## Finding the strain along [010] under uniaxial stress at which TiO2 (Pbcn) reaches a wanted band gap

Using VASP with PBE, we search for the strain along [010] under uniaxial stress at which the band gap of TiO2 (Pbcn) equals 2.480 eV, allowing 0.005 eV. Runs can be performed at -3, -2, -1 and 0 %, but not at any intermediate setting.

A first run at 0 % gives 2.576 eV. Starting from an extreme setting, the first result came out too high. This leaves the settings on one side only, and the next run, with -1 %, yields 2.549 eV. A straight line through the last two runs reaches the target at about -3.6 %. The nearest available setting, -3 %, gives 2.477 eV. The target is met at -3 %, with 2.477 eV, after three runs.